This section seeks the biaxial strain in the (001) plane for which TiSiO4 (C2) attains a band gap of 3.740 eV, allowing a deviation of 0.010 eV. The band gap is calculated with PBE using SIESTA. Structural relaxation had been carried out beforehand with PBEsol, and the resulting structures were used without further change. Runs were possible at -1, 0, +1 and +2 % only, and the discussion below is confined to these settings.

At 0 %, the initial calculation yields a value of 3.922 eV. The value lies above the target. To establish the direction of the dependence, the calculation is repeated at +1 %, where the result is 3.849 eV. A straight line through the last two results reaches the target at about +2.5 %. The nearest available setting is +2 %, which gives 3.741 eV. The deviation from the target is within the tolerance. The search is accordingly complete after three runs.